Dependence of the volume per atom of Mn2SeS (R-3m) on biaxial strain in the (0001) plane

The question was at which biaxial strain in the (0001) plane the volume per atom of Mn2SeS (R-3m) comes to 17.7 Å³, within 0.1 Å³. We answered it with PBEsol calculations in GPAW. The accessible settings are restricted to 0, +1.5, +3 and +4.5 %.

The starting point was +1.5 %, which gave 17.4 Å³. So far the result is too low. It is known that stretching a crystal usually gives it more volume. The search therefore moves to +4.5 %. There the value is 17.9 Å³.

A straight line through the last two runs reaches the target at about +3.3 %. The nearest available setting is +3 %, which gave 17.6 Å³. This lies within the tolerance of the target value. No further runs are needed.